Which biaxial strain in the (100) plane gives CeIn3Cd2Rh (P-4m2) the density we want?

The task is to find the biaxial strain in the (100) plane at which CeIn3Cd2Rh (P-4m2) has a density of 8.26 g/cm³, within 0.02 g/cm³, using PBEsol calculations in GPAW. The search is confined to 0, +1, +2 and +3 %, as these are the only settings at which runs can be made.

A first calculation is made at 0 %. It returns 8.57 g/cm³. The result so far is too high, and physics points the way: stretching a crystal usually lowers its density. Moving accordingly to +2 % gives 8.36 g/cm³. A straight line through the last two runs reaches the target at about +3.0 %. The nearest available setting is +3 %, which gives 8.26 g/cm³. That meets the target within the tolerance, so no further runs are needed.

The table below lists every run described above, in the order in which it was made.

| strain (%) | density (g/cm³) |
|---|---|
| 0 | 8.57 |
| 2 | 8.36 |
| 3 | 8.26 |